We looked for a band gap of 2.07 eV, within 0.08 eV, among 10 films that contain gallium. One candidate at a time was calculated with PBEsol in VASP 6.6.1. Previous calculations give the mean nearest-neighbour distance of all candidates. They are summarised in the table that follows.

```
candidate,crystal structure,film,mean nearest-neighbour distance (Å)
Al2Ga2InAs5(100),I-4m2,4.1 Å,2.42
Sc2GaN3(10-10),P-3m1,5.4 Å,1.96
Al2GaP3(11-20),P3m1,3.9 Å,2.29
Al2GaIn2As5(010),Cm,4.1 Å,2.45
GaInO3(100),C2/m,19.1 Å,1.91
GaInSb2(11-20),R3m,6.7 Å,2.69
Ga2InSb3(100),I-4m2,6.6 Å,2.69
AlGa3As2P2(010),Cm,3.9 Å,2.32
Ti3Al2Ga(100),C2/m,8.4 Å,2.75
GaNO4(100),I-4,9.1 Å,1.43
```

Among films that contain gallium, a larger mean nearest-neighbour distance mostly goes with a smaller band gap, according to earlier results. We use this to guide the search.

AlGa3As2P2(010) was calculated first and gave a band gap of 1.71 eV.

With the result below the target, we turned to Al2GaP3(11-20), whose mean nearest-neighbour distance of 2.29 Å is smaller. It yielded 2.03 eV.

It is therefore the crystal that was looked for. The search required two runs.